Among 10 crystals of space group R3m, the one with a band gap of 0.794 eV is to be found, to within 0.030 eV. The candidates are calculated one at a time in Quantum ESPRESSO 7.5 with rev-vdW-DF2.

Before the search is started, the known values of volume per atom for the candidates are listed, taken from earlier calculations.

| candidate | volume per atom (Å³) |
|---|---|
| TiPbS3 | 22.251 |
| Si4GeC3 | 13.323 |
| WTe2 | 25.837 |
| BaRuN2 | 16.918 |
| SiP | 20.454 |
| AgBiNCl | 19.605 |
| SrPbSbI | 38.187 |
| NbS2 | 19.292 |
| GaAuIN | 21.254 |
| GeSb2S4 | 23.303 |

The choice of candidates can be guided by earlier results for crystals of space group R3m. In those, the band gap was mostly larger when the volume per atom was larger.

1. A value of 0.000 eV is obtained for Si4GeC3, the first candidate.
2. A larger volume per atom should bring the value up, so GeSb2S4 is chosen, with 23.303 Å³. Its result is 0.208 eV.
3. This result is too low, so a crystal with a larger volume per atom is chosen next: WTe2, whose volume per atom is 25.837 Å³. It gives 0.814 eV.

With this crystal the target is reached, so no further candidates need to be calculated.